## Finding the pressure that gives Al5CoRh4 (P4/m) a wanted mean nearest-neighbour distance

We want the mean nearest-neighbour distance of Al5CoRh4 (P4/m) to be 2.45 Å, within 0.01 Å, and vary the pressure to get there. The calculations use PBEsol in VASP. Possible runs are restricted to the settings 0, 5, 10 and 20 GPa.

Starting at 0 GPa, the value comes out as 2.52 Å.

Current value: too high. Because pressure usually brings the atoms closer together, the search moves toward 10 GPa. Result: 2.49 Å.

A linear estimate through the two latest runs points to about 23.3 GPa. Taking the nearest setting, 20 GPa, we obtain 2.45 Å.

That is close enough to the target 2.45 Å, and the search ends after three runs.